Which crystal has a bulk modulus of 70 GPa, within 8 GPa? There are 11 crystals that contain silicon to choose from. We calculate the bulk modulus for one at a time, with PBEsol in VASP. Each candidate's volume per atom is known from earlier calculations and is shown in the table.

```
candidate          volume per atom (Å³)
RuSi (CsCl type)                 12.329
Hf2TiSi3 (P-3m1)                 17.643
SrSi2 (P4_132)                   22.843
TiSiO4 (Cmmm)                     9.115
Si2GeSnO8 (P2/m)                  9.273
Al2Ru3Si (P-3m1)                 12.789
Si9C (Imm2)                      17.700
SiGeO4 (C222_1)                  14.640
CaPd2Si2 (I4/mmm)                17.074
SiGe7 (P-43m)                    22.709
Si9Pb (Imm2)                     21.518
```

What do earlier results tell us? For crystals that contain silicon, the bulk modulus is mostly lower when the volume per atom is larger. We pick candidates with this in mind.

The first candidate is Si9Pb. Its bulk modulus comes out as 82 GPa.

This is too high. So we pick a crystal with a larger volume per atom: SiGe7, with 22.709 Å³. It gives 72 GPa.

This crystal meets the target of 70 GPa. We stop after two runs.